Target: a distance to the site's neighbours of 2.2630 Å ± 0.0004 Å for ZnS (zinc blende), by adjusting the share of Zn replaced by Cu. Calculations: PBEsol, the unnamed code. The calculations can be run at 0, 6.25, 12.5 and 25 % and at no other settings.

Starting at 6.25 %, the result is 2.2638 Å. That is too high, and one run does not show which way to go, so a second run is made at 0 %. It gives 2.3194 Å.

That moved away from the target. We turn around and run at 12.5 %, which gives 2.2628 Å. This matches the target of 2.2630 Å within tolerance. The search stops after three runs. By interpolation, the setting for exactly 2.2630 Å is about 11.25 %.